Target: a band gap of 0.98 eV for AlInCu2O4 (Imm2), within 0.02 eV. Setting: biaxial strain in the (100) plane. Method: PBEsol in VASP 6.6.1. The available settings are limited to -3, -2, -1 and 0 %.

The first run, at -1 %, gives 1.10 eV. That is above the target, and a single run does not show which way to move, so a second run is made at -2 %. It gives 1.20 eV. A linear estimate from the last two runs points to about +0.2 %. The closest setting we can use is 0 %, and it gives 0.99 eV. Close enough to 0.98 eV, so no further runs are needed.